Which of 9 crystals with the rock-salt structure has a Debye temperature of 465.06 K, within 30.00 K? To answer this, the candidates are calculated one at a time with PET-OMAD-S in UPET. Below, the volume per atom of each candidate is given. All values stem from earlier calculations.

| candidate | volume per atom (Å³) |
|---|---|
| ScN | 11.136 |
| NaF | 12.550 |
| MgO | 9.384 |
| KI | 42.992 |
| LiH | 7.799 |
| TiC | 9.891 |
| CsI | 55.552 |
| VN | 8.432 |
| RbCl | 35.014 |

Earlier work on crystals with the rock-salt structure gives a rule. A larger volume per atom mostly means a lower Debye temperature. The search follows this rule.

The first calculation is for RbCl. Its Debye temperature is 173.69 K. Since this is too low, NaF is chosen next. Its volume per atom, 12.550 Å³, is smaller. It gives 475.89 K. The result for NaF is 475.89 K. This meets the target.